The biaxial strain in the (001) plane at which the Fermi velocity of Ti3Sn (Cu3Au type) attains 2.608 ×10⁵ m/s, within 0.006 ×10⁵ m/s, was located by means of HSE06 calculations in the unnamed code. Runs are available at -1.6, -0.8, 0, +0.8 and +1.6 % and at no other settings.

At 0 %, the initial run gave a value of 2.595 ×10⁵ m/s. With the value too low and only one run available, the direction was uncertain, so a second calculation was carried out at +1.6 %. It gave 2.518 ×10⁵ m/s. The last step moved in the wrong direction, so the next calculation was made on the other side, at -1.6 %. It gave 2.627 ×10⁵ m/s. From a linear estimate through the last two runs, the target should be reached at roughly -1.04 %. At -0.8 %, the closest accessible setting, the value was 2.597 ×10⁵ m/s. Although the target of 2.608 ×10⁵ m/s is bracketed by the results for -1.6 % and -0.8 %, two neighbouring settings, neither lies within the tolerance, so the search stops without a match. The closest result is 2.597 ×10⁵ m/s, obtained with -0.8 %. Interpolating linearly, the target would be reached at roughly -1.09 %.

All of the runs discussed so far are collected in the following table, in the sequence in which they were performed.

\begin{tabular}{lr}
\hline
strain (\%) & mean Fermi velocity (×10⁵ m/s) \\
\hline
0 & 2.595 \\
1.6 & 2.518 \\
-1.6 & 2.627 \\
-0.8 & 2.597 \\
\hline
\end{tabular}